Tuning the formation energy of Ni4SiGe (Pmn2_1) by share of Ni replaced by Ru

Which share of Ni replaced by Ru gives Ni4SiGe (Pmn2_1) a formation energy of −0.3126 eV/atom, within 0.0100 eV/atom? Runs with PBEsol in GPAW settle it. The available settings are 0, 25, 62.5, 75 and 100 %, and no others can be run.

The first run, at 0 %, gives −0.4828 eV/atom. Starting at the extreme setting left a value that is too low. Every remaining setting lies on one side. The next run uses 25 % and gives −0.4465 eV/atom. Still short of the target after a step in the right direction. At 62.5 % the result is −0.3139 eV/atom. The result lies within the tolerance, so no further run is needed.

The runs, in the order in which they were carried out, are as follows.

```
share replaced (%)  formation energy (eV/atom)
0                                      −0.4828
25                                     −0.4465
62.5                                   −0.3139
```